## Finding the strain along [0001] under uniaxial stress that gives Zr5CuSn3 (P6_3/mcm) a chosen mean nearest-neighbour distance

Below, the strain along [0001] under uniaxial stress is varied for Zr5CuSn3 (P6_3/mcm) until its mean nearest-neighbour distance lies within 0.0010 Å of 2.8391 Å. The calculations were done in UPET 0.3.1 with PET-OMat-S. Keep in mind that runs exist for -1.5, 0, +1.5 and +3 % only.

The search begins with a run at +3 %. The result is 2.8679 Å. At this point the result is too high. It is known that stretching a crystal usually moves its atoms apart. The search therefore continues with 0 %, and the value becomes 2.8492 Å.

A straight line through the last two runs reaches the target at about -1.6 %. The nearest setting available is -1.5 %, which gives 2.8394 Å. This meets the target within the tolerance. In total the search took three runs.